Among 14 crystals of three elements, one is sought whose density lies within 0.200 g/cm³ of 6.972 g/cm³. The density is obtained candidate by candidate from PET-OMat-S+D3(BJ) calculations in UPET. For all candidates the mean atomic mass is available in advance:

```
candidate	mean atomic mass (u)
NbRuSb (half-Heusler)	105.2
Sc3In2N5 (R-3m)	43.5
GaAlP2 (I-42d)	39.7
Y2AlN3 (R3)	41.1
AlGa2N3 (P6_3mc)	34.7
NaLi3F4 (Pm-3m)	15.0
GePbP2 (P3m1)	85.4
Hf3Si3N8 (R-3m)	52.3
HfSiC2 (P-4m2)	57.6
ZrHf2Se6 (P-31m)	102.4
VSnS4 (P3m1)	49.6
Hg5Te3Se2 (C2)	154.4
ZnCdO2 (P-4m2)	52.4
HfSnO4 (Cmmm)	60.2
```

The choice is guided by earlier results for crystals of three elements, in which a higher mean atomic mass is mostly accompanied by a higher density.

The first candidate is Y2AlN3, with a density of 4.559 g/cm³.

The result falls short of the target. The next candidate is therefore GePbP2, whose mean atomic mass is higher at 85.4 u, and it yields 5.286 g/cm³.

With the result below the target, NbRuSb follows, having a mean atomic mass of 105.2 u, which is higher. Its result is 9.087 g/cm³.

A straight line through the last two results puts the target at a mean atomic mass of about 94.2 u. Of the candidates left, ZrHf2Se6 comes nearest (102.4 u), and it gives 6.997 g/cm³.

The result falls within the tolerance of the target, so this is the crystal being sought.